The objective is to find, among 13 crystals that contain indium, a crystal whose transverse speed of sound is 2.84 km/s within 0.06 km/s. Each candidate is calculated separately with GFN1-xTB in tblite. The table below lists the known mean atomic mass for each candidate.

| candidate | mean atomic mass (u) |
|---|---|
| Ga5In3P8 (P3m1) | 58.80 |
| Ga2InAs3 (Imm2) | 79.84 |
| In4AsP3 (Cm) | 78.39 |
| In3As2P (P6_3mc) | 87.55 |
| Al5InAsP5 (R3) | 39.96 |
| AlIn3P3N (P3m1) | 59.80 |
| Al2Ga3InP6 (Pm) | 46.98 |
| GaIn3AsN3 (Cm) | 66.39 |
| Al3In2AsP4 (R3m) | 50.94 |
| InP (wurtzite) | 72.90 |
| AlGa3In2P6 (Pm) | 54.30 |
| In4BiAsP2 (R3m) | 100.64 |
| Al5InAs4P2 (Pmm2) | 50.95 |

Among crystals that contain indium, a higher mean atomic mass has in earlier results mostly gone with a lower transverse speed of sound. The choice of candidates is guided accordingly.

The initial candidate is In3As2P, which gives 1.76 km/s.

With the result too low, a candidate with a lower mean atomic mass is selected, namely AlGa3In2P6 at 54.30 u. It yields 2.92 km/s.

Drawing a straight line through the two most recent results gives a mean atomic mass of roughly 56.59 u. Among those left, Ga5In3P8 (58.80 u) is nearest and yields 2.86 km/s.

This is the crystal in question, and no further candidates are examined.